Finding the biaxial strain in the (110) plane that gives TiCu (P4/nmm) the wanted volume per atom

The question is at which biaxial strain in the (110) plane the volume per atom of TiCu (P4/nmm) reaches 13.71 Å³, within 0.02 Å³. I answered it with PBEsol calculations in VASP. Runs are limited to -0.75, 0, +0.75 and +1.5 %, and no other settings are available.

First run: 0 %, giving 13.83 Å³.

The current value is too high, and stretching a crystal usually gives it more volume. That makes −0.75 % the sensible next step. It gave 13.70 Å³. This one is inside the tolerance, which ends the search.